Question: at which biaxial strain in the (100) plane does the mean nearest-neighbour distance of SiSn3 (P-4m2) reach 2.6438 Å, within 0.0020 Å? Calculations with GFN1-xTB in tblite answer it. Runs are possible only at -4.5, -3, -1.5 and 0 %.

The first run, at 0 %, gives 2.6689 Å. Because stretching a crystal usually moves its atoms apart, a value that is too high calls for a step toward -3 %. That run yields 2.6446 Å. That is within the tolerance. The search ends after two runs.